Which of 9 crystals of the Cu3Au type that contain silver has a shear modulus of 48.46 GPa, within 1.00 GPa? Calculations in LAMMPS with EAM answer this, one candidate after another. The following table lists the mean nearest-neighbour distance of the candidates. Each value is taken from earlier calculations.

```
candidate  mean nearest-neighbour distance (Å)
Ag3Au                                     2.88
NiAg3                                     2.82
Ag3Pb                                     3.06
TiAg3                                     2.90
AgAu3                                     2.87
MgAg3                                     2.95
Cu3Ag                                     2.66
FeAg3                                     2.83
CoAg3                                     2.81
```

We use a rule from earlier results for crystals of the Cu3Au type that contain silver. In these crystals, the shear modulus mostly falls as the mean nearest-neighbour distance rises. So a larger mean nearest-neighbour distance points to a lower shear modulus. The first candidate is Ag3Au. Its shear modulus comes out at 34.29 GPa. The value lies below the target. So the next candidate should have a smaller mean nearest-neighbour distance. We take CoAg3, whose mean nearest-neighbour distance is 2.81 Å. The result is 46.58 GPa. The value is too low. We therefore choose a crystal with a smaller mean nearest-neighbour distance. That crystal is Cu3Ag, with 2.66 Å. It gives 48.95 GPa. This crystal meets the target within the tolerance. No further candidates are needed.